The maximum zone-centre phonon frequency without LO shift across crystals that contain gallium and how to locate a target value

Which of these 10 crystals that contain gallium has a maximum zone-centre phonon frequency without LO shift of 186 cm⁻¹, within 8 cm⁻¹? We calculate the maximum zone-centre phonon frequency without LO shift with PET-OMat-S in UPET 0.3.1, one candidate at a time.

Earlier calculations provide the bulk modulus for all candidates, listed here.

```
candidate    structure  bulk modulus (GPa)
AlGaInP3            Cm                  72
GaIn3Sb4            Cm                  37
Al4Ga2SbAs5       P3m1                  60
GaInS3             R3c                  67
Ga4InAs5           R3m                  56
Al2GaCo2Pt        Cmmm                 173
Al2GaSbP2         Imm2                  66
LiGaS2            R-3m                  59
GaIn3Sb2As2       Pmm2                  44
GaInSbAs          Pmm2                  45
```

For crystals that contain gallium, earlier results give a useful rule: the bulk modulus and the maximum zone-centre phonon frequency without LO shift mostly rise together, so a higher bulk modulus points to a higher maximum zone-centre phonon frequency without LO shift. We let this guide the search.

The first candidate is AlGaInP3, and its maximum zone-centre phonon frequency without LO shift comes out as 413 cm⁻¹. The result is above the target, so the next candidate should have a lower bulk modulus. We take GaIn3Sb4, whose bulk modulus is 37 GPa, and get 187 cm⁻¹. So this crystal fits the target within the tolerance, and we stop here.